This search determines the pressure that gives CoW2B2 (Immm) a density of 14.713 g/cm³ within 0.020 g/cm³. Each run is a PET-MAD-S 1.6 calculation in UPET. Results can be obtained for 0, 2, 4 and 6 GPa, and for no setting in between or beyond.

Starting at 0 GPa, the result is 14.608 g/cm³. The last result is too low. Given that pressure raises the density, the search moves to 2 GPa. This setting yields 14.713 g/cm³. This is within the tolerance, and the search ends here.